### Which of the crystals that contain sulfur has the wanted mean nearest-neighbour distance

The task is to find, among 13 crystals that contain sulfur, one whose mean nearest-neighbour distance equals 3.06 Å within 0.03 Å. Calculations with PET-OMat-S in UPET 0.3.1 are done one candidate at a time. For every candidate, the mean atomic mass is already known. The table lists it.

| candidate | mean atomic mass (u) |
|---|---|
| Ba2ScTaS6 (R-3) | 69.3 |
| GeAs2Te2S2 (I-4m2) | 77.4 |
| SnPb3TeSe2S (Pmmm) | 132.2 |
| BaCa7Zn4S12 (Pm) | 44.3 |
| Zn2Pb2SeS3 (P3m1) | 90.0 |
| TiHS2 (Cmcm) | 28.2 |
| MgZnCd2Te2S2 (P1) | 79.2 |
| Mg2Cd3SeS4 (Imm2) | 59.3 |
| Mn3SO6 (R3) | 29.3 |
| ZrS (P4/nmm) | 61.6 |
| BaTiS3 (P6_3/mmc) | 56.3 |
| BaMoS4 (I4_1/a) | 60.3 |
| Cd4Te2SeS (P3m1) | 102.0 |

The choice is guided by a trend. For crystals that contain sulfur, those with a higher mean atomic mass mostly show a larger mean nearest-neighbour distance. The starting candidate is BaMoS4. The value obtained is 2.37 Å. This is too low. The next candidate should have a higher mean atomic mass. We take SnPb3TeSe2S, with a mean atomic mass of 132.2 u. It gives 3.05 Å. With this result the target is met. The search ends here.